At which strain along [001] under uniaxial stress does the volume per atom of Ba2AgSbO6 (I4/m) reach 14.53 Å³, within 0.02 Å³? Calculations with r2SCAN in the unnamed plane-wave code answer this. Only the settings -2.4, -1.2, 0, +1.2 and +2.4 % are available for runs.

The search starts at -2.4 %, with a result of 14.45 Å³. Here the value is too low, and stretching a crystal usually gives it more volume. This points to 0 % as the next setting, which yields 14.60 Å³. A linear estimate from the last two results places the target near -1.1 %, so the next run is at -1.2 %, the closest setting. It gives 14.52 Å³. The result lies within the tolerance, and the search stops here.